## Finding a crystal with a set Young's modulus among crystals that contain tellurium

Among 8 crystals that contain tellurium, we looked for a Young's modulus of 19.0 GPa to within 2.0 GPa, calculating one candidate at a time with MACE-MPA-0 in MACE.

Earlier calculations had given the volume per atom for every candidate, as shown in the following table.

| candidate | structure | volume per atom (Å³) |
|---|---|---|
| LaAgTeS | P2_1/c | 25.7 |
| Bi2TeO6 | R-3 | 16.4 |
| MgCdTe2 | P-3m1 | 27.9 |
| Fe5CoTe6 | P-3m1 | 18.3 |
| Y4TeSeO4 | Cmmm | 18.6 |
| Cd2Hg3Te3Se2 | Cm | 34.3 |
| CaTe | P6_3/mmc | 40.2 |
| AlAgPbTe4 | I-4 | 35.6 |

The choice followed earlier results for crystals that contain tellurium, in which a larger volume per atom was mostly accompanied by a lower Young's modulus.

A first calculation for Fe5CoTe6 gave 110.2 GPa. Since the result was too high, we chose CaTe, with a larger volume per atom (40.2 Å³). Its result was 20.0 GPa. So this was the crystal in question, found after two runs.